Target: a substitution energy of −2.622 eV (within 0.070 eV) among 9 hafnium-doped crystals that contain oxygen. Candidates are calculated one at a time with MACE-MPA-0 using MACE 0.3.16.

The following values of change in volume per atom come from earlier calculations on the candidates.

| candidate | crystal structure | defect | change in volume (%) |
|---|---|---|---|
| SrTiO3 | cubic perovskite | Hf-doped, cell of 35 atoms | 2.22 |
| Y3TaO7 | Cmcm | Hf-doped, cell of 44 atoms | −1.27 |
| ZnO | wurtzite | Hf-doped, cell of 36 atoms | 2.77 |
| LuTaO4 | P2/c | Hf-doped, cell of 24 atoms | 1.64 |
| ScAl2InO6 | R3 | Hf-doped, cell of 40 atoms | 0.67 |
| La4Y2O9 | P3m1 | Hf-doped, cell of 45 atoms | 0.45 |
| La2O3 | P-3m1 | Hf-doped, cell of 30 atoms | −2.80 |
| Mg2TiGeO6 | R3 | Hf-doped, cell of 40 atoms | 1.24 |
| LaLuO3 | P3m1 | Hf-doped, cell of 30 atoms | −0.75 |

The candidates are hafnium-doped crystals that contain oxygen. Earlier results for hafnium-doped crystals that contain oxygen indicate that a larger change in volume per atom mostly comes with a lower substitution energy, and this guides which candidate is tried.

The search begins with Hf-doped La4Y2O9, whose substitution energy comes out at −0.036 eV. Above target, so a larger change in volume per atom is needed. Hf-doped SrTiO3, at 2.22 %, gives −1.000 eV. The result exceeds the target. Next is Hf-doped ZnO, whose change in volume per atom is larger at 2.77 %, and it gives −2.619 eV. The value lies within the tolerance, so this crystal is the answer to the search.